## Searching crystals that contain aluminium for a target effective hole mass

This entry identifies which of 10 crystals that contain aluminium has an effective hole mass of 1.048 mₑ, within 0.040 mₑ. It calculates the effective hole mass for one candidate at a time with r2SCAN in the unnamed code.

For each candidate, the minimum direct gap is already known from earlier calculations:

| candidate | structure | minimum direct gap (eV) |
|---|---|---|
| AlIn4Sb5 | R3m | 0.3 |
| Al6Sb2AsP3 | P3m1 | 1.0 |
| AlGa4P5 | I-4m2 | 1.9 |
| Al2GaB3N6 | P3m1 | 4.2 |
| NaAlTe2 | I-42d | 2.9 |
| Al4GaAs5 | I-4 | 2.3 |
| AlGaO3 | I4/mcm | 1.2 |
| ScAlO3 | P6_3/mmc | 5.1 |
| AlGa5N6 | P3m1 | 2.6 |
| Al2GaInSbAs3 | Cm | 1.0 |

The search relies on a trend from earlier results for crystals that contain aluminium: where the minimum direct gap is larger, the effective hole mass is mostly larger as well.

The first result, for Al2GaInSbAs3, is 0.167 mₑ. The result falls short of the target. The search moves to a larger minimum direct gap and takes Al2GaB3N6 (4.2 eV), which gives 0.708 mₑ. The value is too low, so ScAlO3, with a larger minimum direct gap of 5.1 eV, comes next and gives 1.122 mₑ. The search ends without a match. The results so far and the rule that guides the search place the wanted crystal at a minimum direct gap between 4.2 eV and 5.1 eV, but no untried candidate falls in that range. The closest result belongs to ScAlO3, at 1.122 mₑ.